Which of the crystals of space group R3m reaches a chosen minimum direct gap

This section searches 15 crystals of space group R3m for a minimum direct gap of 1.421 eV, with a tolerance of 0.070 eV. We compute the minimum direct gap of one candidate after another with r2SCAN+D3(BJ) in GPAW 26.7.0. The starting point is the volume per atom of each candidate, which earlier calculations supply as follows.

```
candidate,volume per atom (Å³)
Cd2TeSe,31.273
TiSeS,20.666
Mg2AsBr,28.041
GaInAsP,23.977
AlInSbAs,28.344
Ga2SeS,23.033
CdSnS2,27.317
SiP,20.376
In2AsP,26.604
SnSeS,23.795
AlBP2,15.866
Al2AsP,21.452
GaTlTeSe,29.939
ZnCdSe2,25.152
GaSe,24.468
```

The choice of the next candidate follows a trend seen in earlier results for crystals of space group R3m: a larger volume per atom mostly comes with a smaller minimum direct gap. The search starts with Ga2SeS. Its minimum direct gap is 1.754 eV. Since the result exceeds the target, the next candidate has a larger volume per atom. We take GaSe (24.468 Å³) and find 1.452 eV. With this crystal the search reaches its goal. It takes two runs in all.